### TiSnPb2O6 (P4mm): band gap as a function of biaxial strain in the (001) plane

This entry seeks the biaxial strain in the (001) plane at which TiSnPb2O6 (P4mm) has a band gap of 1.706 eV. A deviation of 0.005 eV is accepted. The runs use PBEsol in VASP. Runs are available only at the following settings: -1, 0, +1 and +2 %.

The first run, at 0 %, gives 1.640 eV. This is too low. One run does not show which way to go. A second run at -1 % gives 1.604 eV.

A linear estimate from the last two runs puts the target near +1.8 %. The run is made at +2 %, the closest setting. The result is 1.708 eV. This lies within the tolerance, and the search ends.